### Search among crystals that contain tantalum for a given mean nearest-neighbour distance

Of 13 crystals that contain tantalum, one is sought whose mean nearest-neighbour distance comes to 2.56 Å, within 0.03 Å. Each candidate is calculated in turn with PBEsol in VASP.

For each candidate, the mean atomic mass is already available:

```
candidate    structure  mean atomic mass (u)
TaP              P-62m                105.96
Hf2Ta3O10         C2/m                 70.65
HfTaC             P3m1                123.82
TaNb2N3           C2/m                 68.13
Ta6AlGa           Pm-3                147.80
Lu3Y3Ta2O14         C2                 62.61
Sr2TaInO6       P2_1/c                 56.70
Na2TaNbO6       P4/mmm                 41.58
Ta4Fe4Bi3Sb      P-43m                141.32
TaSb2             C2/m                141.49
TiTaGe          I4/mmm                100.48
TaO2F         P4_2/mmc                 57.99
Ta2Mo        CdI2 type                152.62
```

Among crystals that contain tantalum, a higher mean atomic mass has mostly gone with a larger mean nearest-neighbour distance in earlier results, and the search uses this as a guide.

The first candidate is TaO2F, with a mean nearest-neighbour distance of 1.95 Å. Too low, so the search moves to a higher mean atomic mass. The choice is Ta4Fe4Bi3Sb, with 141.32 u, which gives 2.58 Å. At 2.58 Å, Ta4Fe4Bi3Sb reaches the target of 2.56 Å, after two runs.